Question: at which strain along [0001] under uniaxial stress does the band gap of ZnHgS2 (P3m1) reach 0.44 eV, within 0.01 eV? Calculations with PBE in VASP 6.6.1 answer it. Runs are available only at -1.6, -0.8, 0, +0.8 and +1.6 %.

Starting at +1.6 % gives 0.30 eV. The first run used the setting at the end of the range, and its value was too low. Only settings on one side remain. The next run uses +0.8 % and gives 0.34 eV. The value moved the right way, not far enough. Going on to -0.8 % gives 0.41 eV. A straight line through the last two runs reaches the target at about -1.49 %. The nearest setting available is -1.6 %. It gives 0.44 eV. This is within the tolerance. The search ends.